It is to be found which of 14 crystals of space group R3m reaches a minimum direct gap of 1.661 eV to within 0.080 eV. For this, LDA calculations in SIESTA are run on one candidate at a time. For each candidate, the formation energy has been determined in earlier calculations. These values are collected in the table below.

\begin{tabular}{lr}
\hline
candidate & formation energy (eV/atom) \\
\hline
Sn4SeS7 & -0.5334 \\
PbZrO3 & -2.8756 \\
GaSe & -0.5670 \\
GePbAsP & 0.1556 \\
Y3Sc3InN7 & -2.0906 \\
Mg5Se2S3 & -1.4194 \\
Mg2TeSe & -1.0281 \\
AlGa4AsP4 & -0.4209 \\
Al3Ga2AsP4 & -0.4940 \\
MgPbTeSe & -0.7596 \\
SiGe & 0.0168 \\
Ga4InAs2P3 & -0.3163 \\
Mg2PbI6 & -1.3900 \\
Sc4GaN5 & -1.8784 \\
\hline
\end{tabular}

In choosing candidates, use is made of earlier results for crystals of space group R3m, in which a smaller minimum direct gap was mostly found where the formation energy was higher. A first calculation was made for AlGa4AsP4, giving 1.327 eV. To bring the result up, a candidate with a lower formation energy is needed. The next calculation is for MgPbTeSe, with a formation energy of −0.7596 eV/atom, and gives 0.980 eV. Contrary to the rule of thumb, MgPbTeSe gave a value further from the target, which shows that the formation energy does not decide the matter alone. The search was then continued. Since the result was too low, Mg2PbI6 was chosen next for its lower formation energy of −1.3900 eV/atom. A value of 2.783 eV was obtained. Drawing a straight line through the last two results gives a formation energy of about −0.9977 eV/atom for the target. Among those left, Mg2TeSe (−1.0281 eV/atom) is nearest, and it yielded 1.727 eV. Since this crystal meets the target, it is taken as the result of the search, which required four runs.